At which thickness of a film with (11-20) faces does the band gap of ScInN2 (R-3m) come to 0.30 eV, within 0.04 eV? Runs with r2SCAN in VASP 6.6.1 were made to find out. No runs were possible between or beyond the listed settings, which were 4.9, 8.2, 11.5 and 14.8 Å.

The search began at 11.5 Å, which gave 0.64 eV. The result exceeded the target, but a single run gave no direction. A second run at 4.9 Å gave 0.00 eV. The target lay between the results at 4.9 Å and 11.5 Å, so the next run was made at 8.2 Å, between the two. It gave 0.29 eV. The value lay within the tolerance, which ended the search.